Dependence of the density of SiGe3 (P-4m2) on the pressure

The aim is to find the pressure at which the density of SiGe3 (P-4m2) reaches 4.835 g/cm³, within 0.020 g/cm³. Calculations with PBEsol in GPAW 26.7.0 are used to answer this. Calculations are available only at the settings 0, 2, 4, 6 and 8 GPa.

A first calculation at 8 GPa gives a value of 5.021 g/cm³.

At this stage the value was too high. It is known that pressure raises the density. The search therefore turned to 6 GPa, and the result was 4.927 g/cm³.

A straight line through the last two runs reaches the target at about 4.0 GPa. The nearest available setting is 4 GPa, which gives 4.827 g/cm³.

The target is met at 4 GPa, where the calculation gives 4.827 g/cm³. This took three runs.